Pressure as a control on the volume per atom of YMgScO4 (Aem2)

The task is to find the pressure at which the volume per atom of YMgScO4 (Aem2) reaches 10.84 Å³, within 0.05 Å³, using r2SCAN calculations in the unnamed plane-wave code. The available settings were limited to 0, 3, 6 and 12 GPa.

A first run is made at 0 GPa and gives 11.78 Å³. The value so far is too high. Since pressure lowers the volume per atom, the next setting is 6 GPa, which gives 11.23 Å³.

Linear estimation from the last two runs gives about 10.3 GPa. At 12 GPa, the closest setting available, the result is 10.83 Å³. This is within the tolerance, and the search ends after three runs.

In the table below, the runs described so far are listed in the order in which they were carried out.

```
pressure (GPa)  volume per atom (Å³)
0                              11.78
6                              11.23
12                             10.83
```